This search targets an ionisation energy of 6.46 eV, within 0.10 eV, among 14 films with (11-20) faces. Each candidate is calculated separately with PBEsol in SIESTA. The crystal structures were relaxed beforehand with PBE.

Earlier calculations give the band gap of each candidate:

```
candidate,crystal structure,film,band gap (eV)
Ge3C(11-20),P6_3mc,3.7 Å,0.2
Zn4CdSeS4(11-20),R3m,3.9 Å,2.9
RbLuSO(11-20),R3m,5.5 Å,2.1
MgZnO2(11-20),R3m,8.2 Å,2.0
ScGaN2(11-20),P3m1,6.8 Å,2.0
Pb3Se2S(11-20),P-3m1,8.7 Å,1.2
AlIn2Sb2As(11-20),P3m1,9.0 Å,1.0
CaZn2Sb2(11-20),P-3m1,6.7 Å,0.8
Ga3AlN4(11-20),P3m1,4.8 Å,1.4
Ga5SbAs4(11-20),R3m,4.1 Å,1.5
CsMgCl3(11-20),P6_3/mmc,7.5 Å,5.2
Al5As4P(11-20),R3m,8.0 Å,1.2
LiBC(11-20),P6_3/mmc,8.2 Å,1.2
GaAlN2(11-20),P3m1,4.8 Å,1.5
```

Earlier results for films with (11-20) faces show that a larger band gap mostly goes with a higher ionisation energy, which guides the choice of candidates.

Starting with Ge3C(11-20), we obtain an ionisation energy of 4.13 eV. This is too low, so a crystal with a larger band gap follows: Zn4CdSeS4(11-20), with 2.9 eV. It gives 6.26 eV. Too low: the next candidate needs a larger band gap. CsMgCl3(11-20), at 5.2 eV, yields 6.64 eV. The search ends without a match. The results so far and the guiding rule place the wanted crystal at a band gap between 2.9 eV and 5.2 eV, yet no untried candidate lies in that interval. The closest result, 6.64 eV, belongs to CsMgCl3(11-20).